For Si4GeSnN8 (Pm), the strain along [001] under uniaxial stress is varied until the density comes within 0.006 g/cm³ of 4.190 g/cm³, with each setting calculated in Quantum ESPRESSO 7.5 at the PBEsol level. Runs are restricted to the settings -3, -1.5, 0, +1.5 and +3 %.

Starting at 0 %, the first result is 4.243 g/cm³. The next setting is +1.5 %, since the value so far is too high and stretching a crystal usually lowers its density. The run with +1.5 % returns 4.214 g/cm³. A linear estimate places the target at about +2.7 %. Since +3 % is the nearest setting available, the next run is made there, with a result of 4.186 g/cm³. The search therefore ends, the target of 4.190 g/cm³ having been reached within the tolerance after three runs.

The runs are summarized in the following table in chronological order.

| strain (%) | density (g/cm³) |
|---|---|
| 0 | 4.243 |
| 1.5 | 4.214 |
| 3 | 4.186 |